The aim is to find, among 13 crystals of space group R3, one with a density of 5.567 g/cm³, within 0.100 g/cm³. Candidates are calculated one by one with r2SCAN+D3(BJ)-ATM in the unnamed plane-wave code.

Known mean atomic mass of the candidates:

```
candidate  mean atomic mass (u)
HfZn2SiO6                  43.3
LaLuSc2O6                  50.0
YAlGaInO6                  39.6
LiTa2AgO6                  57.3
SrCaTi2O6                  31.9
KLiNb2O6                   32.8
KLiTaNbO6                  41.6
YGa3O6                     39.4
GaIn3O6                    51.0
YAl3O6                     26.6
Ti2AlCuO6                  28.2
Y3AlO6                     39.0
KLiTa2O6                   50.4
```

In earlier results for crystals of space group R3, mean atomic mass and density mostly rise together. A candidate with a higher mean atomic mass is therefore expected to have a higher density.

First: LaLuSc2O6. Result: 6.410 g/cm³.

That is too high, so the next candidate has a lower mean atomic mass: KLiTaNbO6, at 41.6 u. It gives 5.581 g/cm³.

A match. Search finished after two runs.